# Searching among single layers for a crystal with a target ionisation energy

Target: an ionisation energy of 5.33 eV, within 0.06 eV, among 13 single layers. Method: PBE+D3(BJ) in VASP, one candidate per run. The table below summarises the band gap for each candidate, taken from earlier calculations.

```
candidate  band gap (eV)
TaIrS4              0.45
AlB3P2N2            1.65
CuTeBr              0.79
SiGe5P6             1.66
GaTeCl              2.30
Al2PCl              0.66
AgSO3F              2.33
BiSbI6              2.30
TiSnF8              3.90
SrSbSe3             1.37
WS3                 1.15
Bi4Te3Se3           0.97
ZnCdP2S6            2.22
```

In earlier results for single layers, those with a larger band gap mostly also had a higher ionisation energy. This trend is used to decide which candidate to try next. Candidate 1 is GaTeCl, giving 6.49 eV. The result lies above the target, which points to a smaller band gap. The next candidate is AlB3P2N2, with 1.65 eV, and it gives 5.30 eV. The deviation is within the tolerance. The crystal sought has therefore been found after two runs.